# Strain along [111] under uniaxial stress as a means of setting the uniaxial stress of Ni20Sn3B6 (Fm-3m)

This study seeks the strain along [111] under uniaxial stress that brings the uniaxial stress of Ni20Sn3B6 (Fm-3m) to -6.9 GPa, within 0.6 GPa, by means of PET-OMat-S calculations with UPET. The available runs are restricted to settings of -3, -1.5, +1.5 and +3 %.

At -1.5 %, the first result is -3.3 GPa. The value obtained so far is too high. Since more stretching needs more tensile stress, the next run used -3 %, which gave -6.9 GPa. The target is thus met at -3 %, where the value is -6.9 GPa. In total, two runs were needed.